### Matching a wanted density among crystals of two elements

Our task is to find, among 12 crystals of two elements, a crystal whose density is 8.5 g/cm³, within 0.3 g/cm³. Each candidate is calculated in turn with SevenNet-l3i5, using SevenNet 0.13.0.

Each candidate's mean atomic mass is already available. The table below collects these values.

```
candidate  structure  mean atomic mass (u)
SiSn           P-6m2                    73
CrSi2         I4/mmm                    36
Te3Se5         Pm-3m                    97
CO2           P6_222                    15
BeS         wurtzite                    21
Fe3Pd2        P4/mmm                    76
SnTe       rock salt                   123
Al2Ga           C2/m                    41
CdTe       NiAs type                   120
Nb3Zn           Pmm2                    86
WP2           I4/mcm                    82
InBi       rock salt                   162
```

A useful guide comes from earlier results for crystals of two elements. Those with a higher mean atomic mass mostly have a higher density, so we pick candidates with this in mind. Our first candidate, Te3Se5, has a density of 6.2 g/cm³. This is too low, so we turn to a crystal with a higher mean atomic mass: SnTe, whose mean atomic mass is 123 u. It gives 6.2 g/cm³. The value lies below the target. Moving to a higher mean atomic mass, we calculate InBi, whose mean atomic mass is 162 u, and get 8.6 g/cm³. This value is within the tolerance, so this crystal is the one we wanted.